The target is a maximum zone-centre phonon frequency without LO shift of 727 cm⁻¹ for SnO2 (rutile), within 1 cm⁻¹, and the setting to be found is the biaxial strain in the (100) plane. All runs use LDA in SIESTA. Calculations can be run only at the following settings: 0, +1, +2 and +3 %.

A first run at 0 % gives 744 cm⁻¹. The starting setting sat at the edge of what is available, and the value it produced is too high. That leaves only settings on one side. Running +1 % next gives 739 cm⁻¹.

A linear estimate from the last two runs puts the target at about +3.4 %. We run the nearest available setting, +3 %, and get 727 cm⁻¹. The value falls within the tolerance of the target, which completes the search in three runs.